Here I looked for the pressure that gives Sn (I4_1/amd) a density of 7.553 g/cm³, allowing a deviation of 0.030 g/cm³. All runs used PET-MAD-S 1.6 in UPET. Keep in mind that we can only run the calculations at 0, 1.5, 3 and 4.5 GPa, so the answer has to be one of those settings.

At 0 GPa, the starting point, the result is 7.146 g/cm³.

The current result is too low, and pressure raises the density. Putting those two together, the next setting to try was 1.5 GPa. It gave 7.359 g/cm³.

The last two points, joined by a straight line, hit the target at about 2.9 GPa. The nearest setting to that is 3 GPa, which comes out at 7.550 g/cm³.

This one is on target. With 3 GPa, the value comes out at 7.550 g/cm³, after three runs in total.

If it helps, this table lists each run from the first to the last.

```
pressure (GPa)  density (g/cm³)
0                         7.146
1.5                       7.359
3                         7.550
```